A density of 7.096 g/cm³, within 0.200 g/cm³, is sought among 12 crystals of two elements. Candidates are calculated one after another with AM05 in VASP 6.6.1. The mean atomic mass is already available for each candidate. It is shown in the table.

| candidate | mean atomic mass (u) |
|---|---|
| HfN (rock salt) | 96 |
| SiC (P3m1) | 20 |
| Ni2Si (P6_3/mmc) | 48 |
| IrSb3 (Im-3) | 139 |
| Ni2Si (P-62m) | 48 |
| GaTe (rock salt) | 99 |
| GaN (WC type) | 42 |
| CdS (NiAs type) | 72 |
| InGe (zinc blende) | 94 |
| CdTe (rock salt) | 120 |
| CdS (wurtzite) | 72 |
| VO2 (rutile) | 28 |

Earlier results for crystals of two elements show that those with a higher mean atomic mass mostly have a higher density. This trend guided the choice of candidates.

First, VO2 is tried. It gives a density of 4.731 g/cm³. This is too low. A crystal with a higher mean atomic mass is next. This is Ni2Si (P-62m), with a mean atomic mass of 48 u. It gives 7.580 g/cm³. This is too high. A crystal with a lower mean atomic mass is next. This is GaN, with a mean atomic mass of 42 u. It gives 7.007 g/cm³. The crystal meets the condition. The search took three runs.